Finding the strain along [100] under uniaxial stress that gives FeNi (P4/mmm) a set volume per atom

The volume per atom of FeNi (P4/mmm) depends on the strain along [100] under uniaxial stress. We look for the setting that gives 10.820 Å³, within 0.004 Å³. Each run uses PBEsol in the unnamed code. Only a fixed set of settings is available: 0, +0.5, +1 and +1.5 %.

At 0 % the calculation gives 10.760 Å³. Physics points the way here: stretching a crystal usually gives it more volume. With the value too low, we pick +0.5 %. The result is 10.790 Å³. The last two runs give a linear estimate of about +1.00 %. We choose +1 %, the closest setting, and find 10.819 Å³. This lies within the tolerance of the target, so the search ends.